The question was which of these 10 crystals of space group Pm that contain boron reaches a formation energy of −0.4091 eV/atom, give or take 0.0300 eV/atom. I worked through them one by one with PBEsol in VASP 6.6.1.

The mean atomic mass is already known for every candidate, and I list it below.

```
candidate   mean atomic mass (u)
Al3Ga2B3N8                 22.80
Y2GaBAs4                   69.75
CoNi2PdB4                  40.75
Fe2CoPtB4                  51.12
AlIn5B2P8                  54.41
AlGa2BN4                   29.16
Fe2CoNiB4                  34.07
Al5B3N8                    17.46
CrCo2NiB4                  33.97
Fe2CoPdB4                  40.04
```

For crystals of space group Pm that contain boron, previous results suggest that a higher mean atomic mass tends to mean a higher formation energy, and I picked candidates accordingly.

First up was Al5B3N8, at −1.1743 eV/atom. As the last result was too low, the search moved to a higher mean atomic mass and took Fe2CoPtB4 (51.12 u), giving −0.3101 eV/atom. Too high. Next I took CoNi2PdB4, whose mean atomic mass is lower (40.75 u), and got −0.2441 eV/atom. CoNi2PdB4 moved the result away from the target despite its mean atomic mass, which shows that mean atomic mass isn't the whole story. The search went on from there. Because the last result exceeds the target, CrCo2NiB4 is taken next for its lower mean atomic mass of 33.97 u. Its result is −0.4194 eV/atom. So this one fits, and I did not need to look further.